**Crystals that contain sulfur: which one has the wanted bulk modulus**

We look for a bulk modulus of 96.2 GPa, within 2.0 GPa, among 11 crystals that contain sulfur. One crystal is calculated at a time. The method is LDA, and the program is VASP 6.6.1. The table below lists the volume per atom of each candidate. These values come from earlier calculations.

```
candidate	structure	volume per atom (Å³)
Hg2SeS	P-4m2	26.5
Ca2ZrTiS2O4	I4mm	15.7
SeS3	Im-3m	17.6
K2S	antifluorite	31.1
Ba2TiNbS6	P-3m1	21.7
ZnCd3TeSe2S	Cm	26.3
Y4Se3S	Pm-3m	21.9
GeSnS2	P4/mmm	21.1
MgS	zinc blende	21.9
TlS	I4/mcm	24.2
Sn2SeS	R-3m	24.4
```

Among crystals that contain sulfur, a larger volume per atom usually goes with a lower bulk modulus. The search uses this to pick the next candidate. The first candidate is K2S. Its bulk modulus comes out as 23.7 GPa. The value falls short of the target. The search moves to a smaller volume per atom. SeS3 has 17.6 Å³ and gives 96.6 GPa. The search is complete after two runs. This crystal meets the target.